How to screen crystals of three elements for a target transverse speed of sound

This search goes through 16 crystals of three elements to find one with a transverse speed of sound of 2.327 km/s, within 0.100 km/s. The transverse speed of sound is calculated with SevenNet-l3i5 in SevenNet 0.13.0, one candidate at a time.

To guide the choice, the table below gives the known mean atomic mass for every candidate.

\begin{tabular}{lrr}
\hline
candidate & structure & mean atomic mass (u) \\
\hline
Sc5Al2N7 & C2/m & 26.91 \\
VMoN2 & Pmm2 & 43.73 \\
Ti3VN4 & Pm-3m & 31.32 \\
InNi3Sn2 & P6/mmm & 88.05 \\
Na2TeO4 & Fddd & 33.94 \\
Fe5Co4Pt & P4/mmm & 71.00 \\
Hf2CO & R-3m & 96.25 \\
Al2Co9Ge & P-3m1 & 54.75 \\
CdSnP2 & P-4m2 & 73.27 \\
LiAlO2 & R-3m & 16.48 \\
SnSiO3 & Cm & 38.96 \\
SbAsO5 & C2/c & 39.53 \\
HfGeO4 & Cmmm & 52.52 \\
SbNO & I2\_12\_12\_1 & 50.59 \\
Ti2GeO6 & C2 & 29.37 \\
NbGaO4 & P2\_1/c & 37.77 \\
\hline
\end{tabular}

What do earlier results for crystals of three elements tell us? Mostly, a higher mean atomic mass goes together with a lower transverse speed of sound, and we will let this guide the choice.

As a first try, InNi3Sn2 gives 2.049 km/s. This is too low, so a crystal with a lower mean atomic mass is taken next: CdSnP2, with 73.27 u. It gives 2.327 km/s. Here we have found the crystal we wanted, after two runs.